# The band gap of Al3Ga2InN6 (Cm) as a function of shear strain between [010] and [100]

The question is this. At which shear strain between [010] and [100] does the band gap of Al3Ga2InN6 (Cm) reach 1.985 eV, within 0.002 eV? We answer it with calculations using PBE in VASP. Runs can only be made at 0, +2.25, +4.5 and +6.75 %.

Our first run is at +2.25 %. It yields 1.981 eV. This falls short of the target. A single run cannot tell us which way to move, so we add a run at 0 %. It gives 1.993 eV. No setting gives a result within the tolerance. The target, 1.985 eV, lies between the results for the neighbours 0 % and +2.25 %. The closer of these is +2.25 %, at 1.981 eV. If we interpolate linearly, the target would be reached at about +1.5 %.